### Strain along [110] under uniaxial stress needed for a given uniaxial stress in BaSrHf2O6 (P4/mmm)

Runs with PET-OMat-S in UPET 0.3.1 are used to find the strain along [110] under uniaxial stress at which BaSrHf2O6 (P4/mmm) reaches a uniaxial stress of 2.67 GPa. A deviation of up to 0.60 GPa is accepted. The settings available for runs are -2.4, -1.2, +1.2 and +2.4 %, and no others.

At −2.4 %, the first run yields −5.28 GPa. So far the result is too low. Since more stretching needs more tensile stress, the next run uses +1.2 %. The result is 3.05 GPa. This is within the tolerance of the target, 2.67 GPa. The search ends here, after two runs. By interpolation, the value would be exactly 2.67 GPa at about +1.04 %.